Goal: a density of 4.39 g/cm³ (tolerance 0.20 g/cm³) among 14 crystals that contain tellurium. Method: PBE in VASP, one candidate per run.

For every candidate, the mean atomic mass was known beforehand. It is listed below.

| candidate | mean atomic mass (u) |
|---|---|
| MgTe5 (P-6m2) | 110.38 |
| Bi2Te2O (P-3m1) | 137.83 |
| TaTe (rock salt) | 154.27 |
| BiTe4 (P6/mmm) | 143.88 |
| Sc4Te (Pm-3m) | 61.48 |
| Be3Te2Se (R3m) | 60.20 |
| BeCd2Te3 (Cmc2_1) | 102.77 |
| NbTlTe4 (I4mm) | 134.61 |
| Be3TeF4 (P1) | 28.83 |
| Ti2Te2S (P-3m1) | 76.60 |
| Cd3Te5 (P-43m) | 121.90 |
| Mo2Te (antifluorite) | 106.50 |
| ZnBe2Te3 (P6_3mc) | 77.70 |
| RbNa3Te2 (P-3m1) | 68.27 |

I guide the choice by a trend seen in earlier results for crystals that contain tellurium: those with a higher mean atomic mass mostly have a higher density.

My first calculation was for NbTlTe4. It gave 6.20 g/cm³.

To bring the value down, I picked Mo2Te, with a lower mean atomic mass (106.50 u), and got 8.72 g/cm³.

The result for Mo2Te moved away from the target, against the rule of thumb, so mean atomic mass alone does not settle the matter. I continued the search. Since the value exceeds the target, I took Be3TeF4, whose mean atomic mass is lower at 28.83 u. The result was 2.72 g/cm³.

A straight line through the last two results puts the target at a mean atomic mass of about 50.45 u. Of the remaining candidates, Be3Te2Se comes nearest (60.20 u), and it gave 4.33 g/cm³.

This is the crystal the search was meant to find, and no further candidates need checking.